Our question: at what biaxial strain in the (0001) plane does the mean nearest-neighbour distance of GeSn2C (P6_3mc) reach 2.317 Å, within 0.001 Å? We answer it with MACE-MPA-0 calculations in MACE 0.3.16. The answer must come from the settings we can actually run. Those are -1, 0, +1 and +2 %, and only those.

First try: +1 %. This gives 2.325 Å. So far the value is too high. Since stretching a crystal usually moves its atoms apart, the search moves to 0 %. That run gives 2.320 Å. A linear estimate from the last two runs puts the target near -0.6 %. We take the closest setting we have, -1 %. The result is 2.317 Å. That meets the tolerance. No further runs are needed.